### Dependence of the in-plane stress of FeCoNiPd (Pmmm) on the biaxial strain in the (100) plane

I looked for the biaxial strain in the (100) plane at which the in-plane stress of FeCoNiPd (Pmmm) reaches −10.051 GPa, within 0.800 GPa, by calculating it with PBEsol in VASP. Only -3, -1.5, +1.5 and +3 % can be used as settings.

A first run at −1.5 % results in −4.360 GPa.

The value so far is too high. Since more stretching needs more tensile stress, I moved to −3 %, which gave −9.578 GPa. That is close enough to the target of −10.051 GPa, and no further runs were needed.